The biaxial strain in the (0001) plane is sought at which the strain normal to the plane of TaNbAg2O6 (R3) comes to -1.9 %, to within 0.2 %. Runs use PBE with VASP. The entries for this crystal cover -2, -1, +1 and +2 % and no other settings.

Starting at -2 %, the run gives 2.0 %. So far the value is too high. It is known that a crystal that is stretched in a plane usually gets thinner across it. Accordingly +1 % is tried next and yields -1.0 %. By linear estimate from the last two runs, the target lies near +1.9 %. The run at +2 %, the closest setting available, gives -1.8 %. With this run the target of -1.9 % is reached within the tolerance, after three runs in all.